At which biaxial strain in the (001) plane does the band gap of Al2Ga3InN6 (Cm) reach 1.704 eV, within 0.006 eV? I answer this with PBE calculations in VASP. Runs are available at -2, -1, 0, +1 and +2 % and at no other setting.

Starting at −1 %, I obtain 1.687 eV. Since the result is too low and one run shows no direction, I add a run at +1 %. It gives 1.623 eV.

A straight line through the last two runs reaches the target at about −1.5 %. The nearest setting available is −2 %, and it gives 1.704 eV. This meets the target of 1.704 eV within the tolerance, and the search stops.

All runs from this section appear in the table below, in the same order as I made them.

| strain (%) | band gap (eV) |
|---|---|
| −1 | 1.687 |
| 1 | 1.623 |
| −2 | 1.704 |